Finding the share of Si replaced by C at which Si (diamond) reaches a target volume per atom

In this protocol the share of Si replaced by C is varied until the volume per atom of Si (diamond), calculated with Tersoff in LAMMPS, matches 6.87 Å³ within 0.40 Å³. Within the present set of calculations, the setting can take only the values 0, 12.5, 62.5, 87.5 and 100 %, and values in between are not accessible.

At 0 %, the starting point of the search, the result is 20.04 Å³. The extreme setting used in the first run produced a value that was too high, which leaves only one side of the range open. The run with 62.5 % follows and gives 9.50 Å³. The linear estimate from the last two runs places the target at roughly 78 %, so the next run is made at 87.5 %, the nearest setting available. It gives 6.71 Å³. With this value inside the tolerance, the search is complete after three runs.